For TaNbC2 (C2/m) we are looking for the share of Ta replaced by V that gives a lattice parameter c of 6.084 Å, with a tolerance of 0.010 Å. The calculations use PET-OMAD-S in UPET. Keep in mind that runs are possible only at 0, 33.3, 66.7 and 100 %, and at no other setting.

A first run at 66.7 % gives 6.152 Å. The result is too high, and we need a second point to know which way to move. At 0 % we get 6.296 Å. The linear estimate from the last two runs is about 98 %. We take 100 %, the nearest setting we have, which gives 6.079 Å. This result is close enough to the target of 6.084 Å, which ends the search.

Every run mentioned so far appears in the table below, earliest first.

| share replaced (%) | c (Å) |
|---|---|
| 66.7 | 6.152 |
| 0 | 6.296 |
| 100 | 6.079 |